The question was which of 15 crystals of space group R-3m that contain carbon had a mean nearest-neighbour distance of 1.63 Å, within 0.01 Å. The mean nearest-neighbour distance was calculated for one candidate at a time with r2SCAN in VASP.

Each candidate's mean atomic mass had been known before the search and is given here.

| candidate | mean atomic mass (u) |
|---|---|
| Al8C5 | 21 |
| ZrTi2WC4 | 52 |
| TiMoC2 | 42 |
| Mo2BC | 54 |
| TaNbCN | 75 |
| TaW2C | 140 |
| B13C2 | 11 |
| Ti4C3O | 30 |
| Mo2SiC | 58 |
| Zr2Ti2CN3 | 42 |
| Zr4CN3 | 52 |
| Si7C | 26 |
| TiTaC2 | 63 |
| SrP2C | 40 |
| Ta4WC5 | 97 |

Among crystals of space group R-3m that contain carbon, a higher mean atomic mass had mostly gone with a larger mean nearest-neighbour distance in earlier results. The choice was guided by this. TaW2C was calculated first. Its mean nearest-neighbour distance was 2.32 Å. A candidate with a lower mean atomic mass was needed because the result was too high. B13C2, with 11 u, gave 1.63 Å. As this crystal met the target of 1.63 Å, it was taken as the result of the search.